At which share of O replaced by N would the volume per atom of VO (rock salt) come to 8.42 Å³, within 0.01 Å³? We answered this with LDA runs in VASP 6.6.1. Only the settings 0, 50, 75 and 100 % were accessible to the calculations.

The first run, at 75 %, gave 8.35 Å³. As the value was too low and the direction unclear, we made a second run at 0 %. The result was 8.56 Å³.

A linear estimate from the last two runs put the target near 50 %, so we ran at 50 %, the closest setting available. It gave 8.42 Å³. The value was within the tolerance, which ended the search.